# Crystals of space group P-43m that contain selenium: search for a given effective hole mass

Goal: find among 8 crystals of space group P-43m that contain selenium a crystal whose effective hole mass is 0.11 mₑ, within 0.02 mₑ. Each candidate was calculated separately with PBEsol in GPAW.

From earlier calculations we had the following values of minimum direct gap for the candidates.

| candidate | minimum direct gap (eV) |
|---|---|
| Cd4Se3S | 0.584 |
| Mg3Ag2Se4 | 0.694 |
| Cd4TeSe3 | 0.424 |
| VCu3Se4 | 1.206 |
| BaNa3LuSe4 | 2.464 |
| Zn3CdSe4 | 0.989 |
| NbCu3Se4 | 1.786 |
| TaCu3Se4 | 1.956 |

Earlier results had shown that, for crystals of space group P-43m that contain selenium, the minimum direct gap and effective hole mass mostly rise together, a larger minimum direct gap going with a larger effective hole mass. This informed the choice.

The first candidate was Cd4Se3S, and its effective hole mass came out as 0.16 mₑ. The value was above the target. We moved to a smaller minimum direct gap and took Cd4TeSe3 (0.424 eV), which gave 0.12 mₑ. That matched the target of 0.11 mₑ, and no further crystals were checked.